Search among crystals of four elements for a target maximum zone-centre phonon frequency without LO shift

This search looked among 13 crystals of four elements for one with a maximum zone-centre phonon frequency without LO shift of 433.67 cm⁻¹, within 20.00 cm⁻¹. Candidates were calculated one after another using PET-OMAD-S in UPET 0.3.1.

The volume per atom of each candidate was known from earlier calculations and is listed below.

```
candidate	volume per atom (Å³)
Nb2MoCN2 (P3m1)	10.52
ZrMoSnC (Pmm2)	18.76
TaW2MoP4 (Cm)	14.48
BeCdTeSe (P3m1)	24.94
ZnCdAsCl (P-6m2)	24.33
ZrNb3CN3 (Amm2)	11.01
Zn2CdSe2S (Cm)	22.98
BaSrTi2O6 (P4mm)	12.24
Sc2GaInN4 (P3m1)	13.77
GaInAsP3 (P3m1)	22.44
LiAgPtSn (F-43m)	16.34
SiGe2PbN4 (I-4)	13.34
Na3As2PCl2 (Fmm2)	23.97
```

For crystals of four elements, earlier results indicated that the maximum zone-centre phonon frequency without LO shift is mostly lower where the volume per atom is larger. This was used to pick candidates.

Nb2MoCN2 was taken as the first candidate. Its maximum zone-centre phonon frequency without LO shift was 661.85 cm⁻¹.

The value exceeded the target, so the search moved to a larger volume per atom, taking LiAgPtSn (16.34 Å³). It gave 326.16 cm⁻¹.

A linear estimate from the last two results placed the target near a volume per atom of 14.48 Å³. The closest remaining candidate was TaW2MoP4, at 14.48 Å³, which gave 434.66 cm⁻¹.

The value was within the tolerance, so this crystal was taken as the result of the search.